This entry searches 11 crystals of space group P4/mmm that contain copper for one with a longitudinal speed of sound of 5.0 km/s, allowing 0.1 km/s. I calculate candidates in turn with HSE06, using the unnamed plane-wave code. The candidates and their known mean atomic masses are:

```
candidate,mean atomic mass (u)
AlCu2W,84
AlCu2Mo,63
Y3Zn2Cu,77
TiAl5Cu,35
La2CdCu,113
La2CuAg,112
TaAlCu2,84
La2CuPd,112
TiAlCu2,50
CuPd2Sn,99
Ti3TaCu2,75
```

The choice is guided by earlier results for crystals of space group P4/mmm that contain copper. In these, crystals with a higher mean atomic mass mostly have a lower longitudinal speed of sound.

The calculation for TiAlCu2, the first candidate, gives 6.2 km/s.

Since the value is too high, a higher mean atomic mass is needed. Y3Zn2Cu has 77 u and gives 4.4 km/s.

A straight line through the last two results puts the target at a mean atomic mass of about 68 u. Of those left, AlCu2Mo comes nearest (63 u). It gives 6.0 km/s.

The last two results, on a straight line, call for a mean atomic mass near 72 u. Ti3TaCu2 comes closest with 75 u and gives 5.0 km/s.

That matches the target of 5.0 km/s, and the search stops after four runs.